Worked example: choosing from films with (010) faces by minimum direct gap

Here we search 16 films with (010) faces for a minimum direct gap of 2.766 eV, allowing 0.090 eV either way. Every calculation is a PBEsol run in VASP 6.6.1, made for one candidate before moving on. Earlier calculations have provided the mean nearest-neighbour distance for every candidate. These are collected in the following table.

| candidate | crystal structure | film | mean nearest-neighbour distance (Å) |
|---|---|---|---|
| Sc2GeTe3Se(010) | Imm2 | 8.7 Å | 2.695 |
| Sc2Ge2Te3Se2(010) | Cm | 11.4 Å | 2.677 |
| Al3GaSb3P(010) | Cm | 10.6 Å | 2.502 |
| Cd5HgTe3Se3(010) | Cm | 13.4 Å | 2.655 |
| Au2S3(010) | Fdd2 | 3.5 Å | 2.181 |
| Pb4Te2SeS(010) | C2/m | 8.8 Å | 2.858 |
| Ga3InAs2P2(010) | Cm | 8.0 Å | 2.385 |
| Mg4ZnO5(010) | Immm | 8.4 Å | 2.096 |
| HfTiO4(010) | P2_12_12 | 5.1 Å | 1.856 |
| Al2GaIn2P5(010) | Cm | 4.0 Å | 2.336 |
| Sc2AlIn2N5(010) | Imm2 | 6.8 Å | 2.180 |
| Cd2Pb3Se5(010) | C2/m | 12.0 Å | 2.794 |
| Ca2PbO4(010) | Pbam | 4.9 Å | 2.174 |
| AlInAsP(010) | Pm | 14.3 Å | 2.435 |
| In3SbAsP(010) | Cm | 4.4 Å | 2.566 |
| Sc2TiSiO7(010) | Cm | 4.3 Å | 1.774 |

Previous results for films with (010) faces suggest that a larger mean nearest-neighbour distance generally accompanies a smaller minimum direct gap. The choice of candidate is guided by this. Take Sc2Ge2Te3Se2(010) first. Its calculated minimum direct gap is 0.770 eV. The target has not been reached, and so the next choice is HfTiO4(010), with a smaller mean nearest-neighbour distance (1.856 Å). This gives 2.989 eV. The result is above the target. The next candidate should have a larger mean nearest-neighbour distance, and Ca2PbO4(010), at 2.174 Å, gives 1.906 eV. The result is below the target. The next candidate should have a smaller mean nearest-neighbour distance, and Mg4ZnO5(010), at 2.096 Å, gives 2.785 eV. So this is the crystal we were seeking, and no further candidates need be examined.